# Using the biaxial strain in the (0001) plane to reach a target strain normal to the plane for PtTe (R-3m)

In this example, the question is at which biaxial strain in the (0001) plane the strain normal to the plane of PtTe (R-3m) reaches 2.59 %, within 0.30 %. To answer it, we run calculations with PBE+D3(BJ) in VASP. For this question, the allowed settings are -2, -1, +1 and +2 %. A run at any other setting is not possible.

At −1 %, the first run comes out at 1.32 %. So far the value is too low. Since a crystal that is stretched in a plane usually gets thinner across it, the next setting should lie on the side this points to, so we try −2 %. It gives 2.70 %. This result is close enough to the target of 2.59 %, and the search stops here after two runs.